Here we search 10 crystals that contain bromine for a density of 4.43 g/cm³, to within 0.03 g/cm³. Each candidate is calculated in turn with r2SCAN, using VASP.

Already known for all candidates is the mean atomic mass, listed below.

| candidate | mean atomic mass (u) |
|---|---|
| Li6VBr8 (Fm-3m) | 48.8 |
| Cs2V2I3Br3 (P-3m1) | 98.8 |
| Cs3P2Br9 (P-3m1) | 84.3 |
| Ca3AsBr3 (Pm-3m) | 62.1 |
| KInBr2 (P-3m1) | 78.4 |
| NaBr (Cmcm) | 51.4 |
| Rb2TeBr6 (Fm-3m) | 86.4 |
| Mg4IBr7 (Cm) | 65.3 |
| CaBr2 (Pnnm) | 66.6 |
| Rb2PbPBr (Cmmm) | 97.8 |

Among crystals that contain bromine, a higher mean atomic mass has mostly gone with a higher density in earlier results. That is used here to pick candidates.

We start with NaBr. Its density comes out at 3.06 g/cm³. Since the value falls short, we turn to Rb2PbPBr, with a higher mean atomic mass of 97.8 u. The result is 4.16 g/cm³. Too low, so the next pick has a higher mean atomic mass. That is Cs2V2I3Br3, at 98.8 u, and it comes out at 4.42 g/cm³. This crystal meets the target, so the search is done.